The question here is at which pressure the lattice parameter a of KBr (CsCl type) reaches 3.64 Å, within 0.01 Å. We answer it with PBEsol calculations in VASP. The calculations are restricted to the following settings: 0, 2, 4 and 8 GPa.

We begin at 0 GPa, which yields 3.94 Å. Because pressure usually shortens the lattice parameters, a result that is too high tells us which side of the range to try next. We therefore choose 2 GPa and obtain 3.82 Å. From a straight line through the latest two values, the target falls at roughly 5.0 GPa. Running the nearest setting, 4 GPa, gives 3.75 Å. Drawing a straight line through the two most recent points gives roughly 7.1 GPa for the target. The closest setting we can use is 8 GPa, and it yields 3.64 Å. With 3.64 Å at 8 GPa, the target of 3.64 Å is reached within the tolerance after four runs.